## Adjusting pressure to reach a chosen volume per atom in Mo (bcc)

The task was to determine at which pressure Mo (bcc) has a volume per atom of 14.6 Å³ to within 0.1 Å³. I answered it with r2SCAN+rVV10 runs in VASP 6.6.1. Calculations can be carried out at 0, 5, 10 and 20 GPa and at no other setting.

I started at 0 GPa and obtained 15.6 Å³. The value so far is too high. Since pressure lowers the volume per atom, I moved to 10 GPa, which gave 15.1 Å³.

A straight line through the last two runs reaches the target at about 20.0 GPa. The nearest available setting is 20 GPa, which gave 14.6 Å³. The result lies within the tolerance of the target, so no further runs are needed.

For reference, I collect every run from this section below, in the order they were carried out.

```
pressure (GPa)  volume per atom (Å³)
0                               15.6
10                              15.1
20                              14.6
```